Here the biaxial strain in the (001) plane is varied until the volume per atom of Mn3Al (I4/mmm) comes to 12.141 Å³, allowing 0.010 Å³ either way. Each run is a PBEsol calculation in CP2K. Runs can be set up at -2, -1, 0, +1 and +2 %, but not at any setting other than these.

A first run at 0 % comes out at 12.085 Å³. Here it helps to recall that stretching a crystal usually gives it more volume. The value is currently too low, so the next run uses +2 % and gives 12.182 Å³. From a straight line through the two most recent results, the target should be at about +1.2 %. The run at +1 %, as close as possible to that, gives 12.143 Å³. That is within tolerance of the target, so the search stops here.

Here are all the runs described above, in the order they were made:

<table>
<tr><th>strain (%)</th><th>volume per atom (Å³)</th></tr>
<tr><td>0</td><td>12.085</td></tr>
<tr><td>2</td><td>12.182</td></tr>
<tr><td>1</td><td>12.143</td></tr>
</table>